# The biaxial strain in the (001) plane at which SiO2 (Ima2) attains a chosen density

Here the question is at which biaxial strain in the (001) plane the density of SiO2 (Ima2) comes to 1.79 g/cm³ (within 0.01 g/cm³). Calculations with PBEsol in VASP provide the answer. Runs are available at -1, 0, +1 and +2 % and at no other settings.

Beginning at 0 %, we find 1.83 g/cm³.

The value so far is too high. Since stretching a crystal usually lowers its density, the next run moved to +1 %, which gave 1.79 g/cm³. This meets the target of 1.79 g/cm³ within the tolerance, which concludes the search.